Exercise: setting the mean nearest-neighbour distance of NbFePb2O6 (P4/mmm) by changing the biaxial strain in the (001) plane

The goal is to find the biaxial strain in the (001) plane that brings the mean nearest-neighbour distance of NbFePb2O6 (P4/mmm) to 2.1148 Å, with a tolerance of 0.0010 Å. Each run is an r2SCAN calculation in VASP. The available runs cover -1.6, -0.8, 0, +0.8 and +1.6 %, and no other settings.

Our first run is at 0 %. The result is 2.1206 Å. So far the value is too high. Since stretching a crystal usually moves its atoms apart, the next run uses -1.6 %, which gives 2.1064 Å. The linear estimate from the last two runs is about -0.65 %. Of the available settings, -0.8 % is nearest. It gives 2.1143 Å. That is close enough to the target of 2.1148 Å, and we stop after three runs.